**Choosing the isotropic strain at which AlAs (zinc blende) attains a required pressure**

We want the isotropic strain at which AlAs (zinc blende) has a pressure of 18 GPa, within 1 GPa. To find it, runs are made with PBEsol in the unnamed plane-wave code. The choice of settings is limited to -5.69, -3.88, +1.4 and +2.38 %, and no further values can be calculated.

The first run, at +1.4 %, gives -3 GPa.

The current value is too low. It is known that compressing the lattice raises the pressure, so the appropriate next step is -5.69 %, for which the value is 18 GPa. Since this is close enough to 18 GPa, the search ends at this point.